**Which strain along [111] under uniaxial stress gives Cu (fcc) the right volume per atom**

At which strain along [111] under uniaxial stress does Cu (fcc) reach a volume per atom of 11.31 Å³, within 0.01 Å³? We answer that by running PBEsol calculations in Quantum ESPRESSO. Keep in mind that the choices are 0, +0.8, +1.6 and +2.4 %. We can't do a run at any other setting.

First try: 0 %, which gives 11.27 Å³.

The value so far is too low, and we know that stretching a crystal usually gives it more volume. That points us to +0.8 %, which gives 11.31 Å³. That lands inside the tolerance around the target of 11.31 Å³, so we stop.